Runs with MACE-MPA-0 in MACE determine the pressure at which Na3CuI4 (R-3m) has a volume per atom of 29.500 Å³, within 0.100 Å³. Only the settings 0, 0.5, 1, 1.5 and 2 GPa are available for this search.

Starting at 0 GPa, the calculation gives 31.439 Å³.

The value so far is too high. Since pressure lowers the volume per atom, the search moves to 1 GPa, which gives 30.063 Å³.

A straight line through the last two runs reaches the target at about 1.41 GPa. The nearest available setting is 1.5 GPa, and it gives 29.484 Å³.

This result is close enough to 29.500 Å³, and the search ends after three runs.